For SrHfSnPbO6 (Pmmm), the pressure is varied until the mean nearest-neighbour distance comes to 2.1887 Å within 0.0030 Å. Runs use MACE with MACE-MPA-0. Calculations can be run at 0, 3, 6, 9 and 12 GPa and at no other settings.

Run 1 at 12 GPa: 2.1797 Å. With the value too low, the search moves toward 9 GPa because pressure usually brings the atoms closer together. That run gives 2.1908 Å. This meets the target 2.1887 Å within the tolerance. The search ends here, after two runs.